This brief records a search among 11 crystals of space group Pmn2_1 for a mean nearest-neighbour distance of 2.69 Å (tolerance 0.04 Å). Each candidate is calculated in turn with UPET at the PET-OMat-S+D3(BJ) level. The mean atomic mass of each candidate is already known and is listed below.

```
candidate   mean atomic mass (u)
W2Se3S                    106.11
ScHO2                      19.49
SiGeO4                     27.45
TaIrTe4                   147.26
CsRbPb2Br6                111.22
GeSnO4                     42.56
Al3AsP2                    36.30
BiSbS2Br2                  92.44
BiSbS2I2                  108.11
W2TeSe3                   122.03
Li3VO4                     16.97
```

Among crystals of space group Pmn2_1, a higher mean atomic mass has in earlier results mostly gone together with a larger mean nearest-neighbour distance. The search makes use of this tendency.

The first candidate is Al3AsP2, with a mean nearest-neighbour distance of 2.37 Å.

Being too low, the last result points to a higher mean atomic mass. GeSnO4, with 42.56 u, is calculated next and gives 1.95 Å.

Against expectation, GeSnO4 gives a value further from the target. Mean atomic mass evidently does not decide the outcome alone, and the search proceeds. Since the value falls short of the target, the next candidate has a higher mean atomic mass. This is CsRbPb2Br6 (111.22 u), which yields 3.10 Å.

A linear estimate places the target at a mean atomic mass of about 86.74 u. The closest remaining choice, BiSbS2Br2 with 92.44 u, returns 2.72 Å.

With this result inside the tolerance, the crystal is identified and the search stops.